The volume per atom of Al2Ga2InAs5 (I-4m2) is to be brought to 24.39 Å³, within 0.03 Å³, by a suitable choice of biaxial strain in the (001) plane. The calculations use PBE+D3(BJ) in VASP. Runs are possible at 0, +1, +2 and +3 %, and not at any setting in between.

At 0 %, the first run yields 23.92 Å³.

Here the value is too low, and stretching a crystal usually gives it more volume. This points to +2 % as the next setting, which yields 24.37 Å³.

This is within the tolerance of the target, so the search ends after two runs.